**A search over biaxial strain in the (010) plane for a target band gap in Si3Ge3N8 (Cc)**

We want to find the biaxial strain in the (010) plane at which Si3Ge3N8 (Cc) has a band gap of 3.265 eV, to within 0.020 eV. The calculations are done with r2SCAN+D3(BJ)-ATM in the unnamed plane-wave code. Before these calculations, all structures were relaxed with PBE. Keep in mind that calculations are possible at 0, +1, +2 and +3 % and at no other settings.

Run 1 is made at 0 %. Result: 3.634 eV.

The first run used a setting at one end of the available range, and its result came out too high. Only settings on one side are left to try, so the next run uses +2 %. It gives 3.410 eV.

A straight line through the last two runs reaches the target at about +3.3 %. The nearest available setting is +3 %, which gives 3.267 eV.

That is close enough to the target, and no further run is needed.

For reference, all runs are collected in the following table in the order they were carried out.

| strain (%) | band gap (eV) |
|---|---|
| 0 | 3.634 |
| 2 | 3.410 |
| 3 | 3.267 |